We determine the biaxial strain in its plane for which the mean nearest-neighbour distance of PtSnSe4 (single layer) equals 2.539 Å within 0.001 Å, and we do so by running PBEsol calculations in GPAW 26.7.0. Our runs are limited to the settings 0, +0.5, +1 and +2 %.

We start at +1 % and obtain 2.545 Å. So far the result is too high. We know that stretching a crystal usually moves its atoms apart. This points to 0 %, which yields 2.539 Å. The search stops here, with two runs in total, because this value matches 2.539 Å closely enough.